Which of 11 crystals that contain phosphorus has a band gap of 1.8 eV, within 0.1 eV? The band gap is calculated for one candidate at a time with PBE in Quantum ESPRESSO 7.5. Before these calculations, each structure had been relaxed with PBEsol.

The mean atomic mass of each candidate is already known and listed below.

| candidate | structure | mean atomic mass (u) |
|---|---|---|
| Al2InP3 | P3m1 | 43.6 |
| AlGaSbP | Pmm2 | 62.4 |
| Ta6P5C | P2/m | 104.4 |
| Al3InP4 | P-43m | 40.0 |
| In6SbAs2P3 | P-4m2 | 87.8 |
| YScP2O8 | I-4m2 | 27.0 |
| Zr6P5C | C2/m | 59.5 |
| GaInP2 | Pm | 61.6 |
| MoP | P6_3/mmc | 63.5 |
| MnFeCo2P2 | Pmn2_1 | 48.4 |
| Ga2In3As3P2 | Imm2 | 77.1 |

For crystals that contain phosphorus, the band gap mostly falls as the mean atomic mass rises. Earlier results show this. The choice of the next candidate follows it. The first run is for Zr6P5C. Its band gap is 0.0 eV. This is too low. A crystal with a lower mean atomic mass is next: YScP2O8, with 27.0 u. It gives 4.4 eV. The last two points, joined by a straight line, reach the target near a mean atomic mass of 46.2 u. MnFeCo2P2 is the nearest candidate left (48.4 u). It gives 0.0 eV. By a straight line through the last two results, the target lies at a mean atomic mass of about 39.6 u. Among those not yet calculated, Al3InP4 is closest, with 40.0 u. Its result is 1.8 eV. That is close enough to 1.8 eV. This crystal is the one looked for.